We ask at which biaxial strain in the (100) plane the strain normal to the plane of Zn3CdHg2O6 (Cm) reaches −3.42 %, within 0.30 %. We answer this with PBEsol calculations in VASP. Calculations are available only at -3, -1.5, +1.5 and +3 %.

The first run, at −3 %, gives 3.29 %. The result to date is too high. The next step follows from the fact that a crystal that is stretched in a plane usually gets thinner across it. Setting +1.5 % gives −1.66 %.

We draw a straight line through the last two results. It reaches the target at about +3.1 %. At +3 %, the nearest option, we obtain −3.33 %. This is within the tolerance, so no further run is needed.